Density of SiGeSnO6 (P1) versus biaxial strain in the (010) plane: search for a target value

We search for the biaxial strain in the (010) plane that brings the density of SiGeSnO6 (P1) to 4.019 g/cm³, within 0.005 g/cm³, using r2SCAN calculations in VASP 6.6.1. Only the settings 0, +0.8, +1.6 and +2.4 % are accessible to the calculations.

A first run at 0 % gives 4.051 g/cm³.

The result so far is too high. The search continues on the side indicated by the fact that stretching a crystal usually lowers its density, with +1.6 % giving 3.989 g/cm³.

A straight line through the two latest results meets the target near +0.83 %, so +0.8 % is run next. It gives 4.021 g/cm³.

With the target of 4.019 g/cm³ met within tolerance, no further run is needed. The search took three runs.